Among 10 films that contain potassium, we seek one whose ionisation energy equals 6.85 eV within 0.20 eV, evaluating the candidates one after another with HSE06 in VASP 6.6.1. All structures had previously been relaxed with PBE, a different method from the one used for the properties. Earlier calculations provide the band gap for every candidate, as summarised below.

```
candidate,crystal structure,film,band gap (eV)
K2SiBrF5(110),–,"12 Å, Br at the surface",2.8
KCaCO3F(11-20),P-6m2,7.7 Å,5.4
KCdCl3(010),Pnma,8.1 Å,5.1
KF(001),–,"8 Å, K at the surface",6.7
K2HCl(11-20),R-3m,8.6 Å,3.8
KScBr4(010),Cmmm,5.3 Å,4.1
RbKAu2(110),Heusler,11.6 Å,0.9
K6BrCl5(110),P2/m,3.9 Å,4.9
K4ZnP2(11-20),R-3m,11.3 Å,1.1
KNa2F3(001),–,"8 Å, Na at the surface",6.6
```

Previous results for films that contain potassium suggest that their ionisation energy mostly rises with the band gap, being higher where the band gap is larger. This relation guided which candidates were tried.

The search starts with KF(001), for which the ionisation energy is 7.51 eV. Since the result lies above the target, we turn to a crystal with a smaller band gap, namely KCaCO3F(11-20) (5.4 eV), which yields 6.96 eV. That places it within the tolerance, and the search concludes after two runs.